At which biaxial strain in the (100) plane does the volume per atom of NbRuO4 (Cmmm) reach 11.78 Å³, within 0.02 Å³? Calculations with PBE in Quantum ESPRESSO answer this. Calculations are available only at the following settings: 0, +0.8, +1.6 and +2.4 %.

The search begins at 0 %, where the result is 11.44 Å³.

The value so far is too low. Since stretching a crystal usually gives it more volume, the next setting should lie on the side this indicates, so we try +0.8 %. It gives 11.57 Å³.

A straight line through the last two runs reaches the target at about +2.09 %. The nearest available setting is +2.4 %, which gives 11.78 Å³.

With this, the target of 11.78 Å³ is met within the tolerance, and the search is complete.